Which of 15 crystals of three elements has an effective electron mass of 0.21 mₑ, within 0.02 mₑ? The effective electron mass is calculated for one candidate at a time with PW91 in FLEUR. The structures were not relaxed with the method used here. They were relaxed with PBEsol first. For each candidate, the band gap is already known from earlier calculations. The values follow.

| candidate | band gap (eV) |
|---|---|
| ZnHgS2 (P3m1) | 0.46 |
| Mg2Zn3O5 (Imm2) | 1.49 |
| Na3LiBr4 (Pm-3m) | 4.35 |
| KTlCl2 (P-3m1) | 3.69 |
| PbZrO3 (cubic perovskite) | 2.45 |
| ScAl2N3 (I-4m2) | 2.47 |
| ZrSiC2 (P6_3mc) | 0.70 |
| NaScSe2 (R-3m) | 1.22 |
| MgAl2C2 (P-3m1) | 1.76 |
| YInN2 (P-3m1) | 0.83 |
| NbAlO4 (P2/c) | 3.28 |
| SrPbO2 (Pma2) | 1.25 |
| ScInN2 (R3m) | 1.34 |
| ZrSnO4 (Cmmm) | 2.22 |
| Na2LiF3 (Immm) | 6.83 |

Among crystals of three elements, those with a larger band gap mostly have a larger effective electron mass. Earlier results show this. The search uses it.

The first calculation, for NbAlO4, gives 1.39 mₑ. That is too high. The next candidate has a smaller band gap. It is ZnHgS2, at 0.46 eV, and it gives 0.07 mₑ. By a straight line through the last two results, the target lies near a band gap of 0.76 eV. ZrSiC2 comes closest among the rest (0.70 eV) and gives 0.22 mₑ. This crystal is the one sought. No further candidates need checking.